The question here is which share of S replaced by I gives CdZnS2 (P3m1) a lattice parameter a of 3.9629 Å, within 0.0100 Å, and we settled it with PET-MAD-S 1.6 calculations in UPET 0.3.1. Calculations are available only at 0, 5.56, 12.5 and 25 %, so the answer is limited to these settings.

At 5.56 %, the starting point, the result is 4.0174 Å.

This is too high, and since one run does not show which way to go, we made a second run at 12.5 %, which gives 4.0748 Å.

The value moved away from the target, and the next run was therefore at 0 %, on the opposite side. It gives 3.9680 Å.

That is close enough to the target, 3.9629 Å, and the search stops here after three runs.